Finding the strain along [100] under uniaxial stress that gives Cd3Te2Se (I-4m2) a chosen band gap

My aim was to find the strain along [100] under uniaxial stress for which the band gap of Cd3Te2Se (I-4m2) comes to 0.401 eV with an accuracy of 0.010 eV. I did this with PBEsol in GPAW 26.7.0. Only -3.6, -2.4, -1.2 and 0 % could be used as settings in my runs.

The first calculation was at 0 %, and the result was 0.475 eV. I began with the extreme setting, but the value it gave was too high. All remaining settings lay on one side of it. With -2.4 % I obtained 0.376 eV. Since the results at -2.4 % and 0 % were on either side of the target, my next run was at -1.2 %, in between. The result was 0.428 eV. So the search ended here. The settings -2.4 % and -1.2 % are next to each other, and their results bracket 0.401 eV without either being close enough. I report -2.4 % as the closest, with 0.376 eV. Drawing a straight line between the two results, I estimate that the target would be reached at about -1.8 %.